This part looks for a crystal among 15 crystals of space group I4/mmm whose transverse speed of sound is 2.088 km/s, with a tolerance of 0.100 km/s. Candidates are calculated one after the other with PET-OMAD-S, using UPET.

The following table shows the mean nearest-neighbour distance of the candidates, which is known from earlier calculations.

| candidate | mean nearest-neighbour distance (Å) |
|---|---|
| Ta3NbC4 | 2.2153 |
| YSc2BN4 | 1.8772 |
| KLiO | 2.0877 |
| SrPd2P2 | 2.5208 |
| NbAl3 | 2.7032 |
| HfTi2C3 | 2.1311 |
| TlCu2S2 | 2.5063 |
| Ti4Al3Cu | 2.7713 |
| Sc2GaC2 | 2.0360 |
| Cd5Te4Se | 2.8999 |
| Mg2Sb | 2.9276 |
| Sc3GaN4 | 2.1878 |
| Zr2HfC3 | 2.3153 |
| Ga3InN4 | 2.1094 |
| Al3Ag | 2.8502 |

For crystals of space group I4/mmm, previous calculations suggest that a larger mean nearest-neighbour distance usually goes together with a smaller value of the transverse speed of sound. The search made use of this trend.

Starting with HfTi2C3, the transverse speed of sound comes out as 4.530 km/s.

This is too high, so the next candidate has a larger mean nearest-neighbour distance: Al3Ag, with 2.8502 Å. It gives 2.341 km/s.

Since the result is above the target, a crystal with a larger mean nearest-neighbour distance is chosen next. This is Mg2Sb, whose mean nearest-neighbour distance is 2.9276 Å, and it gives 2.037 km/s.

Since this lies within the tolerance, this crystal is the one being searched for.